Which of 12 crystals of three elements has a Debye temperature of 213 K, to within 10 K? To answer this, the Debye temperature is calculated candidate by candidate with PET-OMat-S, using UPET.

Values of the volume per atom from earlier calculations are available for all candidates and are listed below.

```
candidate         structure  volume per atom (Å³)
TiMn2Mo             Heusler                 13.14
TiSnO4              P-42_1m                 11.67
CoNi4Si10              C2/m                 13.14
AlCu7Ag8               P3m1                 15.18
KVH3       cubic perovskite                 12.08
AlGaSe3                C2/m                 23.05
HfNb6N7                R-3m                 11.16
Li6CoSb2              P-62m                 17.95
ZrHfN                    Pm                 15.83
BeHgS2                  R3m                 20.06
Ca2ZnPt                Amm2                 24.76
ThAl4Co                Cmcm                 18.11
```

The choice of candidate follows a trend seen in earlier results for crystals of three elements: where the volume per atom is larger, the Debye temperature is mostly lower.

For KVH3, with which the search opens, the result is 521 K. Since the result lies above the target, we turn to a crystal with a larger volume per atom, namely AlGaSe3 at 23.05 Å³. It gives 288 K. Because the last result is too high, we move to Ca2ZnPt, whose volume per atom of 24.76 Å³ is larger. The calculation yields 217 K. The crystal therefore matches the target within the tolerance and is the one the search was looking for.